This entry searches 11 crystals that contain aluminium for one with a maximum zone-centre phonon frequency without LO shift of 238.06 cm⁻¹, within 7.00 cm⁻¹. Each candidate is calculated in turn with PET-OMat-S in UPET 0.3.1.

For every candidate, the mean atomic mass is known in advance. Here it is:

```
candidate             mean atomic mass (u)
AlGa3InP5 (R3m)                       50.6
AlCuAg (C2/m)                         66.1
AlAs (zinc blende)                    51.0
Al2Pt (antifluorite)                  83.0
Li3TiAl2O6 (C2/m)                     18.2
AlGa6Sb7 (R3m)                        92.7
NbAl2Ru (I-4m2)                       62.0
AlCoCu2 (Immm)                        53.3
Mg2AlCuS4 (I-42m)                     33.4
Al3CoCu (I4mm)                        40.7
ZrHfAlPd (F-43m)                     100.8
```

The choice here is guided by earlier results for crystals that contain aluminium, where a higher mean atomic mass has mostly come with a lower maximum zone-centre phonon frequency without LO shift.

1. The first candidate is Al3CoCu, and its maximum zone-centre phonon frequency without LO shift comes out as 319.41 cm⁻¹.
2. Since the result is above the target, a crystal with a higher mean atomic mass comes next. NbAl2Ru, at 62.0 u, gives 347.59 cm⁻¹.
3. With NbAl2Ru, the result went the wrong way. The mean atomic mass alone does not decide the outcome, and the search carries on. To bring the value down, a crystal with a higher mean atomic mass is needed. Al2Pt, with a mean atomic mass of 83.0 u, gives 268.64 cm⁻¹.
4. The last two results, joined by a straight line, suggest a mean atomic mass of about 91.1 u. Next is therefore AlGa6Sb7, at 92.7 u, the nearest remaining candidate, giving 313.38 cm⁻¹.
5. The result for AlGa6Sb7 moved away from the target, against the rule of thumb, so the mean atomic mass is not all that counts. The search goes on. Since the result is above the target, a crystal with a higher mean atomic mass comes next. ZrHfAlPd, at 100.8 u, gives 237.04 cm⁻¹.

This is the crystal that was being looked for, so the search ends here.